**How the maximum atomic spin moment of Fe6CoNi2Pd (P4mm) responds to strain along [100] under uniaxial stress**

This search looks for the strain along [100] under uniaxial stress that brings the maximum atomic spin moment of Fe6CoNi2Pd (P4mm) to 2.762 μB. A deviation of up to 0.005 μB is accepted. All runs use PBEsol in GPAW 26.7.0. The set of possible settings was limited to -3, -1.5, 0, +1.5 and +3 %.

Run one is at 0 %, with a result of 2.737 μB.

The result is below the target. With only one point, the direction is unknown. A run at -1.5 % gives 2.725 μB.

By a linear estimate, the target lies at roughly +3.1 %. The run is made at +3 %, the nearest available setting. It returns 2.794 μB.

A linear estimate from the last two points puts the target near +0.9 %. We run at +1.5 %, the closest setting available. The result is 2.762 μB.

This value meets the target of 2.762 μB within the tolerance. The search is complete.